Strain along [0001] under uniaxial stress as a control on the band gap of Ga3AlN4 (P3m1)

Which strain along [0001] under uniaxial stress gives Ga3AlN4 (P3m1) a band gap of 2.215 eV, within 0.010 eV? We answer this with LDA calculations in FLEUR. All structures here are relaxed beforehand with PBEsol. We treat the settings as a discrete list: -1.6, -0.8, 0, +0.8 and +1.6 %. A run at any value outside this list is not possible.

We begin at 0 %, which gives 2.361 eV. The value lies above the target. A single run gives no direction, so we add a second run at −0.8 %, which gives 2.428 eV. If we draw a straight line through the last two results, it hits the target near +1.74 %. At +1.6 %, the nearest setting, we obtain 2.214 eV. With this value inside the tolerance, the search is complete after three runs.